Candidates: 11 crystals that contain molybdenum. Target minimum direct gap 1.24 eV ± 0.03 eV. One calculation per candidate, vdW-DF-cx, Quantum ESPRESSO. Geometry from a prior relaxation with PBE+D3(BJ).

Known mean atomic mass for all candidates:

| candidate | structure | mean atomic mass (u) |
|---|---|---|
| WMoSe2S2 | P3m1 | 83.64 |
| ZrMo2O8 | P-3m1 | 37.37 |
| Mo4Te2Se3S3 | Pm | 81.01 |
| MoSeS | P-3m1 | 68.99 |
| MoTeS | R3m | 85.20 |
| Mo4SeS7 | Cm | 57.27 |
| WMoTe4 | P-6m2 | 131.70 |
| MoS2 | P6_3/mmc | 53.36 |
| W2Mo2Se5S3 | P3m1 | 87.55 |
| WMoSe4 | P-6m2 | 99.28 |
| MoSeS | R3m | 68.99 |

Previous results for crystals that contain molybdenum: higher mean atomic mass, mostly smaller minimum direct gap. Used to order the candidates.

First candidate: ZrMo2O8. Minimum direct gap: 3.21 eV. Too high, so the search moves to a higher mean atomic mass. WMoTe4, with 131.70 u, gives 0.99 eV. This is too low, so the next candidate has a lower mean atomic mass: W2Mo2Se5S3, with 87.55 u. It gives 1.25 eV. This crystal fits. No further candidates checked.